The aim is a band gap of 1.204 eV (tolerance 0.010 eV) for W3MoSe8 (Pmm2), to be reached by varying the biaxial strain in the (010) plane. Calculations use HSE06@PBE in GPAW 26.7.0. Before the calculations, each crystal structure was relaxed with PBE+D3(BJ). The accessible settings are restricted to 0, +1.5, +3 and +4.5 %.

The search begins at 0 %, with a result of 1.230 eV.

The first run used a setting at one end of the available range and gave a value above the target, so only settings on one side remain. The next run, at +1.5 %, gives 1.204 eV.

This value falls inside the tolerance, which concludes the search.